# Density of AlGaInN3 (Cc) as a function of biaxial strain in the (100) plane

This section finds the biaxial strain in the (100) plane giving AlGaInN3 (Cc) a density of 5.546 g/cm³, within 0.010 g/cm³, using PET-OMAD-S calculations in UPET 0.3.1. The data set contains runs at -1.2, 0, +1.2 and +2.4 % and at no other settings.

The search starts at 0 %, which gives 5.727 g/cm³. The current value is too high. Since stretching a crystal usually lowers its density, the next setting is +2.4 %, which gives 5.550 g/cm³. The result matches 5.546 g/cm³ within the tolerance. The search ends after two runs.